## Which of the films with (111) faces has the wanted work function

Problem: which of the 12 films with (111) faces has a work function of 5.06 eV, to within 0.06 eV? The work function is calculated with PBE in Quantum ESPRESSO 7.5, one candidate at a time.

The candidates and their mean nearest-neighbour distances, as found in earlier calculations, are given in the table.

| candidate | crystal structure | film | mean nearest-neighbour distance (Å) |
|---|---|---|---|
| Au(111) | fcc | 12.0 Å | 2.935 |
| Ru(111) | fcc | 17.6 Å | 2.650 |
| LaIn3(111) | Cu3Au type | 5.5 Å | 3.104 |
| Tl(111) | bcc | 16.1 Å | 3.343 |
| Ni3Pd(111) | Cu3Au type | 4.2 Å | 2.476 |
| FeSi2(111) | fluorite | 15.6 Å | 2.309 |
| Al3Pd2Ge(111) | – | 14 Å, Ge at the surface | 2.547 |
| In(111) | bcc | 8.8 Å | 3.238 |
| ZrIr3(111) | Cu3Au type | 9.2 Å | 2.748 |
| Ni(111) | fcc | 4.1 Å | 2.444 |
| Mo(111) | bcc | 10.0 Å | 2.586 |
| Zr3Al(111) | Cu3Au type | 5.1 Å | 2.931 |

We are guided by earlier results for films with (111) faces: where the mean nearest-neighbour distance is larger, the work function is mostly smaller.

First, Zr3Al(111): 3.97 eV. Too low. We therefore take Ni(111), whose mean nearest-neighbour distance is smaller (2.444 Å), and obtain 5.03 eV. The result agrees with the target of 5.06 eV within the tolerance, so this is the crystal sought.